Tuning the minimum optical phonon frequency of LuNbSiGeO8 (I-4m2) by pressure

For LuNbSiGeO8 (I-4m2), the pressure is sought at which the minimum optical phonon frequency equals 91.9 cm⁻¹ to within 2.0 cm⁻¹. The runs are done with PBE in the unnamed plane-wave code. The available settings are limited to 0, 2, 4 and 8 GPa.

The search starts at 0 GPa, which gives 111.7 cm⁻¹. With the extreme setting, the first result was too high. The search therefore continued on the one remaining side with 2 GPa, which gave 102.7 cm⁻¹. A straight line through the last two runs reaches the target at about 4.4 GPa. The nearest available setting, 4 GPa, gives 92.7 cm⁻¹. The value is close enough to the target, so no further run is needed. The search took three runs.